### Screening crystals that contain indium for a prescribed shear modulus

Which of the 10 crystals that contain indium has a shear modulus of 37.5 GPa? A result within 4.0 GPa is accepted, and the shear modulus is obtained for each candidate separately from PET-MAD-S 1.6 calculations in UPET 0.3.1. Earlier calculations provide the formation energy for every candidate, as given in the following table.

| candidate | structure | formation energy (eV/atom) |
|---|---|---|
| InAg7Au2Sn2 | Amm2 | 0.072 |
| Ti4InGeC2 | P-6m2 | −0.872 |
| YAl3In2N6 | P3m1 | −0.875 |
| Sc3InN4 | Pmmm | −1.644 |
| GaIn3N4 | P-43m | −0.223 |
| In2TeSe | P4/mmm | −0.159 |
| In2Ag2Te3Se | Amm2 | −0.347 |
| AlGa2In3N6 | Cm | −0.498 |
| GaIn3Sb2As2 | P3m1 | −0.284 |
| In8AsP7 | Cm | −0.376 |

Earlier results for crystals that contain indium show a tendency for a higher formation energy to go with a lower shear modulus, and this tendency guides the search. The search is begun with GaIn3N4, for which 64.9 GPa is obtained. As the result is too high, InAg7Au2Sn2 is taken next, its formation energy of 0.072 eV/atom being higher. The calculation gives 15.2 GPa. The linear estimate from the last two results is a formation energy of about −0.060 eV/atom. Since In2TeSe, at −0.159 eV/atom, is the closest candidate remaining, it is calculated next, giving 19.5 GPa. On the basis of the results obtained and the rule used to guide the search, the required crystal is expected to have a formation energy between −0.223 eV/atom and −0.159 eV/atom. None of the candidates not yet calculated falls within this interval. The closest value found is that of In2TeSe, 19.5 GPa, and the search is therefore ended after three runs.